Finding the thickness of a film with (001) faces for a set electron affinity in Na2S (Pnma)

The search varies the thickness of a film with (001) faces until the electron affinity of Na2S (Pnma) matches 1.867 eV within 0.030 eV, using PBEsol in GPAW 26.7.0. Runs are possible at 4.2, 8.3, 12.5 and 16.6 Å only.

At 16.6 Å, the first calculation gives 2.011 eV. The first result, from a setting at the end of the range, lies above the target. The remaining settings all lie on one side, and the search picks 8.3 Å from them. This run returns 1.871 eV. This result is close enough to 1.867 eV, and the search ends after two runs.